We seek the strain along [001] under uniaxial stress for which the calculated mean nearest-neighbour distance of V3Ni2 (I4/mmm) equals 2.4755 Å within 0.0010 Å. All runs use PBEsol in the unnamed plane-wave code. The admissible settings are -1, 0, +1 and +2 %, and no values between them are computed.

Starting at -1 %, the calculation gives 2.4958 Å. An extreme setting was used first, and the value it produced is above the target. Because no setting lies further out, the search proceeds inward to 0 %, which gives 2.4883 Å. From a linear estimate based on the last two runs, the target should be reached at roughly +1.7 %. The nearest available setting is +2 %, so the next run is made there. It gives 2.4749 Å. The target is reached within the tolerance after three runs, and the search ends here.